Which of 12 crystals of space group Pmm2 that contain oxygen has a shear modulus of 42 GPa, within 2 GPa? Candidates are run in turn with PBEsol in the unnamed plane-wave code.

The formation energy of each candidate is known from earlier calculations and is listed below.

```
candidate   formation energy (eV/atom)
CaTi2PbO6                       -2.797
BaSrHfTiO6                      -3.314
MgTi2PbO6                       -2.595
ZrTi2Pb3O9                      -2.423
BaZr2SnO6                       -2.933
Ti2SnPb3O9                      -2.066
CaZrTiPbO6                      -2.837
RbLaSeO                         -1.970
SrZrTiPbO6                      -2.868
RbCeSeO                         -1.821
SrCaHfTiO6                      -3.276
SrTi2PbO6                       -2.818
```

In earlier results for crystals of space group Pmm2 that contain oxygen, formation energies and shear moduli mostly moved in opposite directions: a higher formation energy, a lower shear modulus. This trend guides the selection here.

1. First candidate: BaSrHfTiO6. Calculated shear modulus: 91 GPa.
2. The value exceeds the target. Next is ZrTi2Pb3O9, which has a higher formation energy (-2.423 eV/atom). Result: 42 GPa.

This crystal meets the target, and no further candidates need to be checked.